This search uses vdW-DF in SIESTA to find out at which biaxial strain in the (0001) plane the band gap of ZnSiN2 (R3m) comes to 0.73 eV, within 0.01 eV. For this, the options are -1.5, -0.75, 0, +0.75 and +1.5 %, with nothing outside that list.

The search opens with a run at 0 %. The result is 0.66 eV.

The value is too low so far. One run is not enough to tell which direction helps, so we try +0.75 % next, which gives 0.59 eV.

Drawing a straight line through the last two results puts the target near -0.75 %. We run the nearest available setting, -0.75 %, and get 0.73 eV.

That is within tolerance of the target, so the search stops here after three runs.